**Finding a given surface energy among films with (100) faces**

To find which of 13 films with (100) faces comes within 0.04 J/m² of a surface energy of 0.57 J/m², I ran MACE-MPA-0+D3(BJ) in MACE for one candidate at a time. Earlier calculations already give the mean nearest-neighbour distance of every candidate. They are listed below.

| candidate | crystal structure | film | mean nearest-neighbour distance (Å) |
|---|---|---|---|
| HfTiO4(100) | C2 | 7.3 Å | 1.88 |
| GeSnO4(100) | Cmmm | 9.8 Å | 1.92 |
| ZrTiO4(100) | Pmn2_1 | 3.9 Å | 1.86 |
| Mg2ZnCd2S5(100) | Imm2 | 8.0 Å | 2.40 |
| MgSiO3(100) | C2/m | 15.6 Å | 1.78 |
| SiGeO4(100) | Cmmm | 12.1 Å | 1.78 |
| MgBi2O6(100) | P4_2/mnm | 4.9 Å | 2.07 |
| GaIn2AsP2(100) | Imm2 | 4.2 Å | 2.41 |
| Ca4Bi2O(100) | I4/mmm | 9.4 Å | 2.68 |
| TaAsP(100) | C2/m | 4.0 Å | 2.51 |
| ZnHg4Te5(100) | I-4m2 | 9.3 Å | 2.74 |
| GaInSb2(100) | Pmn2_1 | 6.6 Å | 2.69 |
| MgSnO2(100) | P4/nmm | 4.7 Å | 2.02 |

Earlier results for films with (100) faces point to a rule that holds for most of them: a larger mean nearest-neighbour distance goes with a lower surface energy. The candidates were picked on that basis.

1. GaIn2AsP2(100) comes first. The calculation gives 0.69 J/m².
2. Since the value is too high, the next choice is TaAsP(100), whose mean nearest-neighbour distance is larger at 2.51 Å. The result is 1.48 J/m².
3. Contrary to expectation from mean nearest-neighbour distance, the result for TaAsP(100) lies further from the target. The search continues with another candidate. Since the value is too high, the next choice is ZnHg4Te5(100), whose mean nearest-neighbour distance is larger at 2.74 Å. The result is 0.28 J/m².
4. The last two results give a linear estimate of about 2.68 Å for the mean nearest-neighbour distance. Among the remaining candidates, Ca4Bi2O(100) is nearest at 2.68 Å. It gives 0.94 J/m².
5. A straight line through the last two results puts the target at a mean nearest-neighbour distance of about 2.71 Å. Of those left, GaInSb2(100) comes nearest (2.69 Å), and it gives 0.55 J/m².

So this crystal is the one that was wanted, and no further candidates need to be checked.